# Finding the pressure that gives LiNiO2 (R-3m) a chosen mean nearest-neighbour distance

At which pressure does the mean nearest-neighbour distance of LiNiO2 (R-3m) reach 1.970 Å, within 0.001 Å? We answer this with calculations using PBEsol in VASP. Only a fixed set of settings is available. These are 0, 2, 4 and 8 GPa.

A first run at 0 GPa gives 1.984 Å. The result so far is too high. We know that pressure usually brings the atoms closer together. So the next run uses 2 GPa. It gives 1.977 Å. A linear estimate from the last two runs points to about 4.0 GPa. We take the nearest setting, 4 GPa. The result is 1.970 Å. The result agrees with 1.970 Å within the tolerance. The search ends after three runs.

The table below lists all runs described above, in the order in which they were made.

| pressure (GPa) | mean nearest-neighbour distance (Å) |
|---|---|
| 0 | 1.984 |
| 2 | 1.977 |
| 4 | 1.970 |